**Biaxial strain in the (001) plane as a means of fixing the maximum atomic spin moment of FeCoB (Ima2)**

The question is at which biaxial strain in the (001) plane the maximum atomic spin moment of FeCoB (Ima2) comes to 1.77 μB to within 0.01 μB. It is answered by calculations with LDA in Quantum ESPRESSO. Only the settings -1.5, -0.75, 0, +0.75 and +1.5 % are available for the calculations.

First setting: −0.75 %. Result: 1.71 μB. This is too low. As the direction is not yet known, a second run is made at −1.5 %, giving 1.68 μB.

Estimate (straight line through the last two runs): about +0.75 %. Next run at +0.75 %, nearest available. Result: 1.75 μB. The last two runs, joined by a straight line, place the target at about +1.39 %. At +1.5 %, the nearest setting available, the result is 1.77 μB. This meets the target of 1.77 μB within the tolerance, and the search stops here.